This section asks one question. What share of V replaced by Nb gives V3Sn (Pm-3n) a density of 7.6 g/cm³, within 0.1 g/cm³? Runs with AM05 in VASP settle it. The available settings are 0, 16.7, 66.7, 83.3 and 100 %. No others can be used.

First, a run at 16.7 %. It gives 7.9 g/cm³. This lies above the target. To learn which way to go, a second run follows at 66.7 %. It yields 8.6 g/cm³. This moved away from the target. We turn to the other side, at 0 %. The result is 7.7 g/cm³. The result lies within the tolerance. No further runs are needed.